Screening of crystals that contain zirconium with respect to band gap

A crystal with a band gap of 3.56 eV, within 0.20 eV, was searched for among 12 crystals that contain zirconium. To this end, the band gap was computed with Quantum ESPRESSO, using rSCAN, for one candidate at a time. The structures used here were obtained from a preceding relaxation with PBE.

The candidates are listed below together with their known mean atomic mass.

| candidate | structure | mean atomic mass (u) |
|---|---|---|
| ZrHf3O8 | Amm2 | 62.9 |
| ZrSiC2 | P6_3mc | 35.8 |
| Zr3TiO8 | I-42m | 37.5 |
| Zr4HfTi3Si8 | Pm | 57.0 |
| Zr3Co2WSi3 | Amm2 | 73.3 |
| Zr2HfTiO8 | I-42m | 44.7 |
| BaZrO3 | cubic perovskite | 55.3 |
| Zr3HfN4 | P-6m2 | 63.5 |
| ZrO2 | P4_2/nmc | 41.1 |
| ZrHfO4 | Pc | 55.6 |
| Zr3Ru2WSi3 | Amm2 | 82.7 |
| ZrVMn | Imma | 65.7 |

The choice of the next candidate was based on earlier results for crystals that contain zirconium, according to which a higher mean atomic mass is mostly accompanied by a smaller band gap. The search was started with Zr3Co2WSi3, giving 0.00 eV. Since the value fell short of the target, Zr2HfTiO8, with a lower mean atomic mass of 44.7 u, was calculated next, yielding 3.88 eV. This result is too high, so a crystal with a higher mean atomic mass was chosen next: BaZrO3, whose mean atomic mass is 55.3 u. It gave 3.70 eV. Since this result lies within the tolerance, the search was concluded with this crystal.